The band gap of Rb2TeCl6 (Fm-3m) as a function of biaxial strain in the (001) plane

The question here is which biaxial strain in the (001) plane gives Rb2TeCl6 (Fm-3m) a band gap of 2.411 eV, within 0.010 eV, and we settled it with AM05 calculations in SIESTA. Calculations are available only at -3.6, -2.4, -1.2 and 0 %, so the answer is limited to these settings.

The first run, at 0 %, gives 2.491 eV. With the first run at an extreme setting giving too high a value, there was only one way to go, and -2.4 % was run next, giving 2.392 eV.

Since the results at -2.4 % and 0 % bracket the target, the next run was at -1.2 %, in between. It gives 2.445 eV. No setting meets the tolerance. The target of 2.411 eV lies between the results at the neighbouring settings -2.4 % and -1.2 %, but neither is close enough. The nearest is -2.4 %, with 2.392 eV, and a straight line between the two results reaches the target at about -2.0 %.